## Minimum direct gap of MgCdSe2 (P3m1) as a function of shear strain between [11-20] and [1-100]

We search for the shear strain between [11-20] and [1-100] that brings the minimum direct gap of MgCdSe2 (P3m1) to 2.01 eV ± 0.01 eV, using HSE06@PBE in GPAW. The calculations start from structures that had already been relaxed with r2SCAN. Calculations are available only at 0, +1.2, +2.4 and +3.6 %.

We start at 0 % and obtain 2.09 eV. Since the first run, at the extreme setting, came out too high, the search can only move in one direction. +2.4 % comes next and gives 2.04 eV. By a linear estimate, the target lies at about +3.8 %. The next run uses +3.6 %, the nearest available, and gives 2.01 eV. This meets the target: at +3.6 % the value is 2.01 eV, after three runs.